Calculations with VASP, using PBEsol, are employed to determine the pressure at which the basal-plane lattice thermal conductivity at 300 K of GeO2 (rutile) equals 50.08 W/(m K) to within 0.80 W/(m K). Calculations are, however, available only at 0, 4, 8 and 16 GPa, so the answer must be drawn from these settings alone.

A first calculation at 4 GPa produces 38.81 W/(m K). The result lies below the target, but one run cannot indicate the direction to move. A second run at 8 GPa gives 43.38 W/(m K).

Drawing a straight line through the two most recent results, one expects the target at roughly 13.9 GPa. At 16 GPa, the nearest available setting, the value is 49.89 W/(m K). As this is within the tolerance of the target, the search is complete, having required three runs in all.